Target: a volume per atom of 15.028 Å³ within 0.010 Å³ for PdPt4 (C2/m). Variable: biaxial strain in the (001) plane. Calculations: PBEsol, the unnamed code. Restriction: the setting is limited to -1, -0.5, 0, +0.5 and +1 %.

At 0 %, the first run gives 14.917 Å³. The value so far is too low. Since stretching a crystal usually gives it more volume, the next setting is +1 %, on the side this indicates. It gives 15.024 Å³. The result lies within the tolerance around the target 15.028 Å³. The search stops after two runs.